This search runs through 13 crystals that contain ruthenium to find an elastic constant C12 of 137 GPa, allowing 5 GPa. Calculations with MACE-MPA-0 in MACE 0.3.16 are done for one crystal at a time.

The table lists the formation energy of each candidate, taken from earlier calculations.

| candidate | structure | formation energy (eV/atom) |
|---|---|---|
| RuGe | P2_13 | -0.290 |
| HgRu4Pb | P-6m2 | 0.736 |
| Ba2SrRuO6 | R-3 | -2.253 |
| Co4NiRu5 | P4/mmm | 0.318 |
| TaRuCN | P3m1 | -0.168 |
| Al2CuRu | P4mm | -0.500 |
| CoNi2Ru | R3m | 0.219 |
| ZrRu2Mo | P4/mmm | -0.123 |
| Al2Cu3Ru3 | R-3m | -0.074 |
| VCoRuSi6 | I4mm | -0.274 |
| Co5Ru2Si2Ge2 | P3m1 | -0.183 |
| Co2Ru4WMo | P-6m2 | 0.118 |
| RuMoSi | half-Heusler | -0.203 |

Earlier results for crystals that contain ruthenium show that those with a higher formation energy mostly have a higher elastic constant C12. This guides the choice.

The search starts with Al2CuRu, which gives 101 GPa. Since the value is too low, the search moves to a higher formation energy. Al2Cu3Ru3, with -0.074 eV/atom, gives 172 GPa. The last two results, taken on a straight line, point to a formation energy near -0.284 eV/atom. The next candidate is therefore RuGe, at -0.290 eV/atom, which gives 137 GPa. The result matches the target of 137 GPa within the tolerance. This crystal is the one looked for.